### Finding a crystal with a given density among crystals that contain oxygen

This search goes through 12 crystals that contain oxygen to find one with a density of 6.8 g/cm³, within 0.2 g/cm³. Candidates are calculated one by one with PET-OMat-S, using UPET.

The table below lists the mean atomic mass of each candidate, which is already known.

```json
[
  {"candidate": "HfNb2Pb3O9 (Cmmm)", "mean atomic mass (u)": 75.3},
  {"candidate": "MnGeO4 (Cmmm)", "mean atomic mass (u)": 31.9},
  {"candidate": "Ba2VSbO6 (Amm2)", "mean atomic mass (u)": 54.3},
  {"candidate": "Pb3O4 (Pbam)", "mean atomic mass (u)": 97.9},
  {"candidate": "V2AlGaO6 (R3)", "mean atomic mass (u)": 29.5},
  {"candidate": "MgO (rock salt)", "mean atomic mass (u)": 20.2},
  {"candidate": "BaCaMo2O8 (I-4)", "mean atomic mass (u)": 41.4},
  {"candidate": "MoTeO4 (Cmmm)", "mean atomic mass (u)": 47.9},
  {"candidate": "CdSn2O5 (Cmcm)", "mean atomic mass (u)": 53.7},
  {"candidate": "MnPdO2 (R-3m)", "mean atomic mass (u)": 48.3},
  {"candidate": "Ga3InO6 (R3)", "mean atomic mass (u)": 42.0},
  {"candidate": "YVPb2O6 (Amm2)", "mean atomic mass (u)": 65.0}
]
```

To decide which candidate to try, we use what is known about crystals that contain oxygen. Earlier results show that those with a higher mean atomic mass mostly have a higher density.

First, Ba2VSbO6 is calculated. The result is a density of 3.6 g/cm³. The value is short of the target, so a crystal with a higher mean atomic mass comes next. For Pb3O4, with 97.9 u, the result is 9.1 g/cm³. Linear estimate: a mean atomic mass of about 79.7 u. Nearest candidate left: HfNb2Pb3O9, with 75.3 u. Result: 8.9 g/cm³. The result is above the target. The next choice is a crystal with a lower mean atomic mass: YVPb2O6, at 65.0 u. It gives 6.7 g/cm³. The result lies within the tolerance around the target, which makes this crystal the answer to the search.